We ask at which pressure the density of states near the Fermi level of CuSbI2Cl2 (P3m1) reaches 0.589 states/eV per atom, within 0.006 states/eV per atom, and answer this with calculations using PBE+D3(BJ) in GPAW 26.7.0. Only the settings 0, 1, 2 and 3 GPa enter the calculations, so the answer must come from among them.

At 0 GPa, the first calculation yields 0.657 states/eV per atom.

With the first run at the edge of the range and its value too high, every remaining candidate lies on one side. The search turns to 2 GPa and obtains 0.601 states/eV per atom.

The last step helps but does not reach the target. Moving on to 3 GPa yields 0.570 states/eV per atom.

Between the adjacent settings 2 GPa and 3 GPa, the result passes through 0.589 states/eV per atom, but neither setting comes within the tolerance. Of the two, 2 GPa lies closer, giving 0.601 states/eV per atom. Interpolating linearly, the target corresponds to roughly 2.4 GPa.